How share of Mg replaced by Ca controls the mean nearest-neighbour distance of MgSe (wurtzite)

At what share of Mg replaced by Ca does the mean nearest-neighbour distance of MgSe (wurtzite) reach 2.6046 Å, within 0.0100 Å? Calculations with MACE-MPA-0 in MACE 0.3.16 answer this. For this search, the available settings are 0, 25, 50, 75 and 100 %. Values in between cannot be calculated.

We start at 75 %. The result is 2.8039 Å. Above target. To learn which way to move, a second run is made at 25 %. It gives 2.6247 Å. The change helped, but the target is not reached yet. Next is 0 %, further along. It gives 2.5993 Å. This is within the tolerance. The search ends.

All runs so far appear in the next table. They are given in the order in which they were made.

| share replaced (%) | mean nearest-neighbour distance (Å) |
|---|---|
| 75 | 2.8039 |
| 25 | 2.6247 |
| 0 | 2.5993 |